**Finding the share of Cu replaced by Ag that gives MgCu2 (cubic Laves) a target lattice parameter a**

For MgCu2 (cubic Laves), the lattice parameter a should come to 7.14 Å, within 0.04 Å. Calculations with WC in SIESTA determine the share of Cu replaced by Ag needed. Calculations are available only at the following settings: 0, 25, 50, 75 and 100 %.

At 50 %, the result is 7.34 Å. Since the result is too high and one run cannot tell the direction, a second run follows at 100 %. It gives 7.70 Å. From the last two runs, a linear estimate gives about 22 %. The closest available setting, 25 %, yields 7.15 Å. The search is complete, since the result now meets the target of 7.14 Å within the tolerance. It used three runs.